Aim: find the biaxial strain in the (010) plane at which Cd5Hg3Te8 (Pm) has a density of 6.478 g/cm³, within 0.020 g/cm³. The runs use Stillinger-Weber in LAMMPS 22 Jul 2025. Only -3, -1.5, 0, +1.5 and +3 % are on offer as run settings.

At 0 % the calculation returns 6.693 g/cm³.

+1.5 % was chosen next because stretching a crystal usually lowers its density and the last value was too high. It comes out at 6.582 g/cm³.

On a straight line through the last two results, the target would lie at about +2.9 %. The nearest setting to hand is +3 %. It gives 6.474 g/cm³.

That is near enough to 6.478 g/cm³. Search finished after three runs.